## Finding the strain along [0001] under uniaxial stress at which In3B3AsP5 (P3m1) reaches a target volume per atom

Target: a volume per atom of 18.67 Å³ ± 0.02 Å³ for In3B3AsP5 (P3m1). Runs with PBE in GPAW 26.7.0 vary the strain along [0001] under uniaxial stress until the target is met. Runs are possible only at -2, -1, 0, +1 and +2 %.

The first try uses -1 % and yields 18.73 Å³.

With the value too high, the search turns to -2 %, because stretching a crystal usually gives it more volume. The run gives 18.64 Å³. No setting reaches 18.67 Å³ within the tolerance. -2 % and -1 % are neighbours, and their results bracket the target, but neither lies within the tolerance. The closest is -2 %, with 18.64 Å³. A straight line between the two results reaches 18.67 Å³ at about -1.7 %.